The strain along [001] under uniaxial stress at which the band gap of Mg3Zn2O5 (C2/m) reaches 2.509 eV, within 0.010 eV, is sought by calculations with PBE in CP2K 2026.2. All calculations were performed on structures relaxed with PBEsol. No settings other than -3, -1.5, 0, +1.5 and +3 % were considered in the runs.

Starting at +3 %, a value of 2.314 eV is obtained. A value that is too low was obtained in the first run, which used the extreme setting. Only one side is therefore left, and +1.5 % is run next, giving 2.403 eV. A linear estimate from the last two runs places the target at about -0.3 %, so the nearest available setting, 0 %, is used. It gives 2.481 eV. The direction was correct, though the target was not yet reached. At -3 %, further along, 2.606 eV is obtained. The results at -3 % and 0 % enclose the target. A run at -1.5 %, between these settings, gives 2.549 eV. The results for the neighbouring settings -1.5 % and 0 % bracket the target of 2.509 eV, and no setting in between is available. Neither is within the tolerance. 0 % is closest, with 2.481 eV. By linear interpolation the target corresponds to about -0.6 %.